Screening cadmium-doped crystals by change in volume per atom

Among 12 cadmium-doped crystals, which has a change in volume per atom of 1.7 %? We accept a deviation of 0.1 %. The change in volume per atom comes from HSE06 calculations in the unnamed code, one candidate at a time. The table below shows the distance to the site's neighbours of each candidate, as found in earlier calculations.

```
candidate  crystal structure                      defect  mean distance to neighbours (Å)
InCuTe2                I-42d  Cd-doped, cell of 32 atoms                             2.83
AuSn               NiAs type  Cd-doped, cell of 32 atoms                             2.93
CuPd               CsCl type  Cd-doped, cell of 32 atoms                             2.68
ZnTe                  P6_422  Cd-doped, cell of 24 atoms                             2.83
Ag3Pt             Cu3Au type  Cd-doped, cell of 32 atoms                             2.89
Ti2In5                P4/mbm  Cd-doped, cell of 28 atoms                             3.05
MgIn7                  Fm-3m  Cd-doped, cell of 32 atoms                             3.34
ZnSe             zinc blende  Cd-doped, cell of 54 atoms                             2.61
BaIn9Ir2              P6/mmm  Cd-doped, cell of 24 atoms                             3.15
Mg2TaPt3              P4/mmm  Cd-doped, cell of 24 atoms                             2.84
ZrAg5                 P4/mmm  Cd-doped, cell of 24 atoms                             3.01
AlPd                   P2_13  Cd-doped, cell of 32 atoms                             2.72
```

For cadmium-doped crystals, earlier results show that a larger distance to the site's neighbours mostly goes with a smaller change in volume per atom. This guides the choice.

1. The first candidate is Cd-doped Ti2In5. Its change in volume per atom comes out as 0.1 %.
2. The result falls short of the target, so a smaller distance to the site's neighbours is needed. Cd-doped CuPd has 2.68 Å and gives 1.6 %.

This crystal fits. No further candidate is needed.